Mg2TiGeO6 (R3): finding the biaxial strain in the (0001) plane that gives the wanted density

At what biaxial strain in the (0001) plane does the density of Mg2TiGeO6 (R3) reach 4.314 g/cm³, within 0.004 g/cm³? We answer this with PBEsol calculations in VASP 6.6.1. Keep the available settings in mind. They are 0, +0.5, +1 and +1.5 %, and nothing in between.

First run: at 0 %, we get 4.403 g/cm³. With the value too high, we look to what we know: stretching a crystal usually lowers its density. This points to +0.5 %, which gives 4.373 g/cm³. Draw a straight line through the last two results. It hits the target near +1.48 %. We run at +1.5 %, the closest setting we have, and get 4.316 g/cm³. That is within the tolerance, so the search stops here.